The strain along [001] under uniaxial stress at which Mn3Zn2Au (Cmmm) reaches the wanted transverse strain

The question was at which strain along [001] under uniaxial stress the transverse strain of Mn3Zn2Au (Cmmm) reaches 0.621 %, to within 0.080 %. I've tried to answer it with PBEsol calculations in GPAW 26.7.0. The set-up only allows runs at -1.6, -0.8, +0.8 and +1.6 %, so I can't check any intermediate values.

At +1.6 %, the starting point, the result was -0.793 %. Because a crystal that is stretched in one direction usually shrinks across it, a value that is too low tells you which side of the range to search. I therefore went to +0.8 % and got -0.408 %. A straight line through the last two runs reaches the target at about -1.34 %. The nearest available setting is -1.6 %, which gave 0.816 %. The results at -1.6 % and +0.8 % bracket the target, so I went to -0.8 %, between them, and obtained 0.416 %. None of the available settings gets within the tolerance. The target of 0.621 % sits between the results for -1.6 % and -0.8 %, adjacent settings, and the better of them is -1.6 % with 0.816 %. A linear interpolation suggests the target would be reached at about -1.21 %.

I've listed every run below in the order it was carried out.

```
strain (%)  transverse strain (%)
1.6                        -0.793
0.8                        -0.408
-1.6                        0.816
-0.8                        0.416
```